**Picking a crystal by transverse speed of sound from crystals of space group P-43m that contain arsenic**

Target: a transverse speed of sound of 1.925 km/s (tolerance 0.090 km/s) among 10 crystals of space group P-43m that contain arsenic. I run PET-OMat-S in UPET on one candidate after another.

For each candidate the volume per atom is already known from earlier calculations, as follows.

| candidate | volume per atom (Å³) |
|---|---|
| Ge3As4 | 24.174 |
| Mg3Cu3As4 | 20.270 |
| Sn3As4 | 29.122 |
| Si3As4 | 22.089 |
| In4AsP3 | 27.220 |
| Li4Zn4AsP3 | 16.280 |
| In4Sb3As | 34.754 |
| AlB3As4 | 16.375 |
| Al4AsP3 | 21.505 |
| Cu3AsSe4 | 22.111 |

My choice follows earlier results for crystals of space group P-43m that contain arsenic, in which a larger volume per atom mostly came with a lower transverse speed of sound. The first crystal I calculate is Al4AsP3, with a transverse speed of sound of 4.111 km/s. The result is too high. Next is In4Sb3As, with a volume per atom of 34.754 Å³, which is larger. It gives 1.859 km/s. This crystal meets the target of 1.925 km/s, and the search is over.